### Finding the share of Se replaced by Te that gives Se (P3_221) the wanted maximum gap near the Fermi level

Here we search for the share of Se replaced by Te that gives Se (P3_221) a maximum gap near the Fermi level of 0.33 eV, within 0.01 eV. Each run is a calculation with PBE+D3(BJ) in VASP 6.6.1. Only the settings 0, 1.85, 3.7 and 5.56 % can be used for the runs, so we have to pick from this list.

At 0 %, the first calculation gives 0.44 eV. Here is what we know so far: the first run used the end of the range, and its value is too high. The remaining settings all lie on one side of it. Trying 1.85 % next, we get 0.41 eV. The linear estimate from the last two runs is about 6.8 %. The closest setting we can use is 5.56 %, which gives 0.24 eV. A linear estimate based on the last two runs points to about 3.6 %. At 3.7 %, the nearest available setting, the result is 0.32 eV. Good, that lies within the tolerance of the target value. The search ends here.